Calculations with WC in SIESTA are made for one candidate at a time, to find which of 10 crystals that contain calcium has a volume per atom of 19.96 Å³ within 0.90 Å³. The table below gives the mean atomic mass, which is known beforehand for each candidate.

| candidate | structure | mean atomic mass (u) |
|---|---|---|
| BaCa2PbS | P4/mmm | 91.3 |
| CaC2 | P-1 | 21.4 |
| CaMn4O8 | R-3m | 29.8 |
| Ca2ZrTiO6 | I4/m | 31.5 |
| Ca2TiPbO6 | Fm-3m | 43.1 |
| BaCaHf2O6 | Fm-3m | 63.0 |
| Sr6Ca5La3 | Pm | 81.6 |
| BaCaSn2O6 | Fm-3m | 51.1 |
| CaRh2 | cubic Laves | 82.0 |
| CaO | rock salt | 28.0 |

Earlier results for crystals that contain calcium indicate that a higher mean atomic mass mostly comes with a larger volume per atom, and the candidates are chosen with this in mind.

The first candidate is CaMn4O8, for which a volume per atom of 11.63 Å³ is obtained. Too low a value is obtained, so the search moves to a higher mean atomic mass. For BaCaSn2O6, with 51.1 u, the result is 13.85 Å³. This is too low, so a crystal with a higher mean atomic mass is taken next: BaCaHf2O6, with 63.0 u. It gives 13.97 Å³. As the value is too low, CaRh2 is calculated next, its mean atomic mass being higher at 82.0 u. The result is 17.40 Å³. The result falls short of the target, and a candidate with a higher mean atomic mass is therefore chosen, namely BaCa2PbS (91.3 u). It yields 33.76 Å³. The search ends without a match. The mean atomic mass of the wanted crystal is placed between 82.0 u and 91.3 u by the results so far and by the rule that guided the search. None of the candidates not yet tried lies in that range. Closest was CaRh2, at 17.40 Å³.